The task was to set the biaxial strain in the (100) plane so that NiPdSiGe (Pmn2_1) had a strain normal to the plane of 1.144 %, within 0.200 %. Calculations with PBE in VASP 6.6.1 answered it. We could run the calculations at -1, -0.5, +0.5 and +1 % and at no other settings.

First we tried −1 %. That gave 1.718 %. So far the result was too high. It is known that a crystal that is stretched in a plane usually gets thinner across it. That pointed to −0.5 % as the next setting. The run gave 0.827 %. The target of 1.144 % fell between the results for −1 % and −0.5 %. These were neighbours among the settings. Neither came within the tolerance. The search found no setting. The nearest result was 0.827 %, for −0.5 %. A linear estimate put the target at about −0.68 %.